Here the candidates are 12 crystals of space group P2/m, and the target is a longitudinal speed of sound of 4.40 km/s within 0.10 km/s. We compute it with PET-MAD-S 1.6 in UPET 0.3.1 for one crystal at a time. The mean nearest-neighbour distance of every candidate is already known from previous calculations. The values are collected here:

| candidate | mean nearest-neighbour distance (Å) |
|---|---|
| HfNbMo2N4 | 2.2067 |
| Na2LiAs3S6 | 2.5191 |
| HfTiMo2N4 | 2.1792 |
| Na2LiBi3S6 | 2.7195 |
| Ta5NbV2C8 | 2.1806 |
| TiTaNb2C4 | 2.2069 |
| Ta2NbWSe8 | 2.5497 |
| Ta2NbWS8 | 2.4175 |
| MgNbMo2 | 2.6856 |
| TiTa2NbC4 | 2.2103 |
| Hf3Mo3CN5 | 2.1555 |
| Zr3Hf3CN5 | 2.2654 |

In earlier work on crystals of space group P2/m, crystals with a larger mean nearest-neighbour distance mostly had a lower longitudinal speed of sound. We rely on this trend, within crystals of space group P2/m, to pick the next candidate.

We start with Hf3Mo3CN5 and obtain 5.64 km/s. The value exceeds the target. Next is Ta2NbWS8, with a larger mean nearest-neighbour distance, namely 2.4175 Å. The calculation gives 5.05 km/s. From the last two results, a linear estimate gives a mean nearest-neighbour distance of about 2.7061 Å. Among the crystals not yet calculated, Na2LiBi3S6 is closest with 2.7195 Å. Its result is 4.46 km/s. This crystal matches the target of 4.40 km/s, and the search ends after three runs.